For ZnCdFeNi (Pmm2), the biaxial strain in the (001) plane yielding a volume per atom of 14.31 Å³ to within 0.02 Å³ is sought. MACE-MPA-0 calculations with MACE 0.3.16 are used for this purpose. Runs could be performed at -2.4, -1.2, 0, +1.2 and +2.4 % only.

The search is started at 0 %, where 14.52 Å³ is obtained. The current value was too high. Given that stretching a crystal usually gives it more volume, a run at -2.4 % was carried out, and 14.30 Å³ was found. The result falls within the tolerance, and the search was terminated at this point. Interpolation between the runs places a value of exactly 14.31 Å³ at about -2.29 %.